# Which of the crystals that contain indium has the required formation energy

The aim is to find, among 12 crystals that contain indium, one with a formation energy of -0.5520 eV/atom to within 0.0300 eV/atom. Each candidate was calculated in turn with PET-OMAD-S+D3(BJ) in UPET. Previous calculations provide the volume per atom for every candidate, listed below.

```
candidate     structure  volume per atom (Å³)
GaInSb2            P3m1                 30.38
InAs        zinc blende                 27.39
InB4As2N3            Cm                 13.21
In2S3              R-3c                 21.38
ScGa2In3N6           Cm                 13.59
Al5InSb6           P3m1                 28.98
AlGaInSb3            Cm                 29.55
InCd2AgSe4        I-42m                 26.81
InAuTe2           I-42d                 31.68
In5SbAs4            R3m                 28.52
YAl2InN4            R3m                 10.59
ScGaIn2N4          R-3m                 11.18
```

The choice is guided by earlier results for crystals that contain indium: in these, a larger volume per atom usually comes with a higher formation energy.

Starting with Al5InSb6, we obtain -0.0162 eV/atom.

The value is too high, so the next candidate, ScGa2In3N6, has a smaller volume per atom (13.59 Å³). It yields -0.5210 eV/atom.

A straight line through the last two results puts the target at a volume per atom of about 12.64 Å³. Of those left, InB4As2N3 comes nearest (13.21 Å³), and it gives -0.1394 eV/atom.

For InB4As2N3 the value went the wrong way despite the rule of thumb, which shows that the volume per atom does not decide everything. We carried on. Since the value exceeds the target, the search moves to a smaller volume per atom. YAl2InN4, at 10.59 Å³, gives -1.0416 eV/atom.

A linear estimate from the last two points suggests a volume per atom near 12.01 Å³. The closest remaining candidate is ScGaIn2N4, at 11.18 Å³, giving -0.5631 eV/atom.

This crystal matches the target of -0.5520 eV/atom, and the search stops.